A crystal with a minimum direct gap of 2.11 eV (tolerance 0.08 eV) is sought among 12 crystals of space group R-3m that contain sulfur. Each candidate is calculated in turn, using PBE in CP2K. Prior to these calculations, all structures had been relaxed with PBEsol. The mean atomic mass, already known, is listed for each candidate:

<table>
<tr><th>candidate</th><th>mean atomic mass (u)</th></tr>
<tr><td>InCo3SnS2</td><td>67.78</td></tr>
<tr><td>Pb5SeS4</td><td>124.32</td></tr>
<tr><td>Pb5TeSe2S2</td><td>138.57</td></tr>
<tr><td>LaTaS2O2</td><td>69.33</td></tr>
<tr><td>AgBiS2</td><td>95.24</td></tr>
<tr><td>InCo3PbS2</td><td>80.42</td></tr>
<tr><td>Mg6ZnS7</td><td>31.12</td></tr>
<tr><td>Pb2SeS</td><td>131.36</td></tr>
<tr><td>Pb2TeS</td><td>143.51</td></tr>
<tr><td>RbYS2</td><td>59.62</td></tr>
<tr><td>NaInS2</td><td>50.48</td></tr>
<tr><td>CdPb3S4</td><td>107.78</td></tr>
</table>

In earlier results for crystals of space group R-3m that contain sulfur, the minimum direct gap is mostly smaller where the mean atomic mass is higher. This was taken as a guide for the search among crystals of space group R-3m that contain sulfur.

InCo3SnS2 is calculated first: 0.45 eV.

This is too low, so a crystal with a lower mean atomic mass is taken next: Mg6ZnS7, with 31.12 u. It gives 2.28 eV.

Above target, hence a candidate with a higher mean atomic mass: NaInS2 (mean atomic mass 50.48 u) gives 2.07 eV.

The crystal sought is therefore this one. No further candidates were examined.